The target is a defect formation energy of 2.72 eV, with a tolerance of 0.40 eV. There are 8 aluminium vacancies to choose from. We calculate them one at a time, with SevenNet-l3i5+D3(BJ) in SevenNet. Here is a table of the outward shift of the neighbours for all candidates. The values come from earlier calculations.

| candidate | crystal structure | defect | mean outward shift of neighbours (Å) |
|---|---|---|---|
| Al4TeSeS2 | P3m1 | Al vacancy (site 4 of 4), cell of 31 atoms | -0.2 |
| AlGaO3 | R-3 | Al vacancy, cell of 39 atoms | 0.2 |
| Al3SbAs2 | P3m1 | Al vacancy (site 3 of 6), cell of 35 atoms | -0.3 |
| AlGaCu2O4 | P-3m1 | Al vacancy, cell of 31 atoms | 0.1 |
| Al4CdP4Se | R3m | Al vacancy (site 4 of 4), cell of 39 atoms | 0.4 |
| Ga3AlN4 | P3m1 | Al vacancy, cell of 31 atoms | 0.2 |
| AlInO3 | R3c | Al vacancy, cell of 39 atoms | 0.1 |
| Al3As2P | Imm2 | Al vacancy (next to 3 As and 1 P), cell of 53 atoms | -0.3 |

For aluminium vacancies, a larger outward shift of the neighbours mostly goes with a higher defect formation energy. Earlier results show this. It helps us pick the next candidate.

The search starts at the Al vacancy in Ga3AlN4. There the defect formation energy is 9.22 eV.

The target is lower than this. We move to a crystal with a smaller outward shift of the neighbours. That is the Al vacancy in Al3SbAs2, at -0.3 Å. The result is 2.72 eV.

That is a match. The crystal meets the target of 2.72 eV, and the search ends after two runs.